### Selecting from crystals of space group I-4m2 by density

This section identifies which of 13 crystals of space group I-4m2 has a density of 5.4 g/cm³, within 0.2 g/cm³. We calculated candidates one by one with PET-MAD-S 1.6 in UPET.

The table lists the mean atomic mass of each candidate, which was already known.

| candidate | mean atomic mass (u) |
|---|---|
| TlAuTe2 | 164.14 |
| Si4C | 24.87 |
| Ga2GeTe4 | 103.21 |
| InPbBiTe4 | 148.77 |
| W4BSe | 137.52 |
| Al2InAs2P | 58.27 |
| LaGa3Cu | 82.33 |
| Al3AsN2 | 30.65 |
| Si2GeSnC2 | 45.26 |
| Ga2InAsP2 | 65.19 |
| Na2AlIn | 46.95 |
| Ga5As2P3 | 59.14 |
| Al5GaIn2As8 | 64.60 |

We guided the choice by a trend seen in earlier results for crystals of space group I-4m2. Those with a higher mean atomic mass mostly show a higher density. The first candidate is Na2AlIn. Its density is 3.5 g/cm³. To raise the result, we chose LaGa3Cu, whose mean atomic mass is higher (82.33 u). This gives 7.2 g/cm³. A straight line through the last two results puts the target at a mean atomic mass of about 65.12 u. Of the remaining candidates, Ga2InAsP2 comes nearest (65.19 u). It gives 4.7 g/cm³. The search ends here with no result. The mean atomic mass sought lies between 65.19 u and 82.33 u, as follows from the computed values and the search rule. None of the uncomputed candidates falls in this window. The closest result remains that of Ga2InAsP2, at 4.7 g/cm³, against a target of 5.4 g/cm³.